### A target maximum zone-centre phonon frequency without LO shift among crystals of four elements

Let's find which of 9 crystals of four elements reaches a maximum zone-centre phonon frequency without LO shift of 307.74 cm⁻¹, within 40.00 cm⁻¹. The maximum zone-centre phonon frequency without LO shift of each candidate comes from PET-MAD-S 1.6 in UPET, one at a time. What we already know for every candidate is the mean atomic mass, listed here.

\begin{tabular}{lrr}
\hline
candidate & structure & mean atomic mass (u) \\
\hline
TiAgPdSi & F-43m & 73 \\
Sc2AlIn2N5 & Imm2 & 42 \\
Zn6CdTe4Se3 & R3m & 89 \\
CuAgB2H8 & P3m1 & 17 \\
TaV2Si3C6 & P3m1 & 37 \\
Ga2In2P3F3 & R3 & 52 \\
Zr10AlGaSb6 & P-31m & 97 \\
InSi2PO8 & I-4m2 & 27 \\
Zn3Pb2Te4Se & Imm2 & 120 \\
\hline
\end{tabular}

So for crystals of four elements, the earlier results suggest a rule: when the mean atomic mass is higher, the maximum zone-centre phonon frequency without LO shift is mostly lower. We use that to pick candidates. So we try CuAgB2H8 first, and the maximum zone-centre phonon frequency without LO shift is 2474.90 cm⁻¹. Too high. We go to a higher mean atomic mass and take Zn3Pb2Te4Se, whose mean atomic mass is 120 u. That gives 195.13 cm⁻¹. The value is below the target, so we move to Zr10AlGaSb6, with its lower mean atomic mass of 97 u. It gives 347.99 cm⁻¹. Think of it as an interval on the number line, from 97 u to 120 u. That's where the mean atomic mass ought to be, given the results and the rule behind the search. Every untried candidate lies outside it. The nearest point we actually reached is Zr10AlGaSb6, at 347.99 cm⁻¹, so the search ends there.